The question for BaSrZr2O6 (Pmm2) is which strain along [001] under uniaxial stress gives a band gap of 5.661 eV within 0.010 eV. Runs with PBEsol0 in VASP settle it. The crystal structures had been relaxed with PBEsol before these calculations. Calculations can be done at -3, -1.5, 0, +1.5 and +3 % only, which sets the resolution of the answer.

A first run at 0 % yields 5.503 eV. This is too low, and one run does not show which way to go. A second run at -1.5 % gives 5.456 eV. Wrong direction: the next run goes to +1.5 %, on the opposite side, and yields 5.576 eV. A straight line through the last two runs reaches the target at about +3.6 %. The nearest available setting is +3 %, which gives 5.657 eV. With this, the target is met and the search is complete.